## A wanted band gap for WMoSe4 (single layer) by adjusting the biaxial strain in its plane

The question is which biaxial strain in its plane gives WMoSe4 (single layer) a band gap of 1.46 eV, with a tolerance of 0.02 eV. r2SCAN calculations in VASP 6.6.1 settle it. The available settings are 0, +1, +2 and +3 %. No other setting can be run.

The first run, at 0 %, gives 1.56 eV.

The opening run, at the extreme setting, gave a value above the target. That leaves settings on a single side, and +1 % came next, with a result of 1.46 eV.

That result is within the tolerance, and the search stops after two runs.